**Which value of the strain along [001] under uniaxial stress brings MgO (rock salt) to the wanted volume per atom**

I wanted to find the strain along [001] under uniaxial stress at which MgO (rock salt) has a volume per atom of 9.43 Å³ (tolerance 0.01 Å³), so I ran UPET with PET-OMAD-S at several settings. The settings available to me are -1.6, -0.8, 0, +0.8 and +1.6 %, and nothing in between.

I started at 0 % and got 9.38 Å³.

The value so far was too low. Since stretching a crystal usually gives it more volume, I knew which side to go to, and the next run at +0.8 % gave 9.42 Å³. This meets the target of 9.43 Å³ within the tolerance, and I ended the search after two runs.